Objective: find the biaxial strain in the (10-10) plane at which the mean nearest-neighbour distance of LiMoN2 (R3m) reaches 2.0936 Å within 0.0001 Å. Each run is a PBE calculation in Quantum ESPRESSO 7.5. Runs are available only at the following settings: -1, 0, +1 and +2 %.

The initial calculation at 0 % yields 2.0921 Å. The current result is too low. It is known that stretching a crystal usually moves its atoms apart. Accordingly, +1 % is chosen next. Result: 2.0936 Å. The tolerance is met. No further runs are made.